This search looks for the share of Se replaced by S that gives GeSe (single layer) an ionisation energy of 4.66 eV, within 0.02 eV. All runs use PBE in GPAW. Only a fixed set of settings is available for runs, namely 0, 25, 50, 75 and 100 %.

Starting at 75 %, we get 4.80 eV.

That is too high, and from one run we cannot tell which way to go, so the second run is at 50 %. It gives 4.67 eV. This is close enough to the target of 4.66 eV, which ends the search after two runs.